**Finding a target ionisation energy among films with (110) faces**

The goal is to find, among 13 films with (110) faces, one with an ionisation energy of 7.9 eV ± 0.2 eV. Each candidate is calculated with PBEsol in VASP. The crystal structures were relaxed beforehand with PBE.

For each candidate, the band gap is already known from previous calculations:

| candidate | crystal structure | film | band gap (eV) |
|---|---|---|---|
| C(110) | diamond | 12.6 Å, H-capped | 2.10 |
| ScAlN2(110) | P4/mmm | 8.7 Å | 1.30 |
| HfSiO4(110) | I4_1/amd | 4.7 Å | 3.87 |
| ScN(110) | rock salt | 6.4 Å | 0.91 |
| In5Sb3P2(110) | – | 12 Å, P at the surface | 0.25 |
| SiO2(110) | C222_1 | 4.4 Å | 5.34 |
| GaAs(110) | zinc blende | 22.4 Å | 0.50 |
| Sn4PbTe5(110) | I4/mmm | 12.9 Å | 0.57 |
| TiS2(110) | Pca2_1 | 12.7 Å | 0.52 |
| SnSiO4(110) | I4_1/amd | 4.6 Å | 1.70 |
| Pb2ClOF(110) | Cmme | 10.6 Å | 2.64 |
| RbNaICl(110) | P4mm | 6.5 Å | 4.07 |
| AlAs(110) | zinc blende | 16.2 Å | 0.96 |

Previous results for films with (110) faces show band gap and ionisation energy rising together in most cases, with a larger band gap usually paired with a higher ionisation energy. This guides the selection. Starting with AlAs(110), we obtain an ionisation energy of 5.3 eV. The value falls short. HfSiO4(110), with a larger band gap of 3.87 eV, is tried next and gives 7.9 eV. This crystal matches the target of 7.9 eV, and the search ends after two runs.